The task is to find the strain along [100] under uniaxial stress at which TiSnPb2O6 (I4mm) has a transverse strain of -0.30 %, within 0.06 %. The runs use PBEsol in VASP. The set of possible settings is fixed. It consists of -2, -1, +1 and +2 %.

Start at +2 %. Result: -0.57 %.
Because a crystal that is stretched in one direction usually shrinks across it and the current value is too low, the next setting to try is +1 %. This yields -0.29 %.
At +1 % the value is -0.29 %. The target is met after two runs.